The target is an effective hole mass of 1.49 mₑ for S (P3_221), with a tolerance of 0.01 mₑ. The setting varied is biaxial strain in the (0001) plane. Each run is an r2SCAN+D3(BJ) calculation in VASP. The settings that can be computed are -0.75, 0, +0.75 and +1.5 %.

Starting at 0 % gives a value of 1.45 mₑ. The value is below the target. A second run at +1.5 % is needed to find the direction. It gives 1.51 mₑ.

A linear estimate from the last two runs puts the target near +1.00 %. The run is made at +0.75 %, the closest available setting. The result is 1.49 mₑ. The result meets the target within the tolerance. No further runs are needed.